**Search of crystals of space group P-3m1 for a crystal of given transverse speed of sound**

The aim is to find, among 14 crystals of space group P-3m1, a crystal with a transverse speed of sound of 1.55 km/s, to within 0.10 km/s. Each candidate is calculated in turn with PET-OMat-S in UPET. Known values of the mean atomic mass for the candidates:

<table>
<tr><th>candidate</th><th>mean atomic mass (u)</th></tr>
<tr><td>MnFeSe2</td><td>67.2</td></tr>
<tr><td>YScInN3</td><td>48.5</td></tr>
<tr><td>HgPd2Se3</td><td>108.4</td></tr>
<tr><td>Zn2NiO3</td><td>39.6</td></tr>
<tr><td>Mg3Bi2</td><td>98.2</td></tr>
<tr><td>ZrHfMoN3</td><td>67.9</td></tr>
<tr><td>Nb4V2C3</td><td>56.6</td></tr>
<tr><td>PdRu4</td><td>102.1</td></tr>
<tr><td>Ta2VC3</td><td>74.8</td></tr>
<tr><td>La2TeS2</td><td>93.9</td></tr>
<tr><td>CuAuSb2</td><td>126.0</td></tr>
<tr><td>Co3B</td><td>46.9</td></tr>
<tr><td>NbMnP2</td><td>52.4</td></tr>
<tr><td>Ba3SeS2</td><td>92.5</td></tr>
</table>

I rely on a trend from earlier results for crystals of space group P-3m1: those whose mean atomic mass is higher mostly have a transverse speed of sound that is lower.

The search begins with MnFeSe2, with a transverse speed of sound of 2.54 km/s.

Above the target, so the next candidate should have a higher mean atomic mass. Mg3Bi2, at 98.2 u, gives 1.48 km/s.

This crystal meets the target, which ends the search after two runs.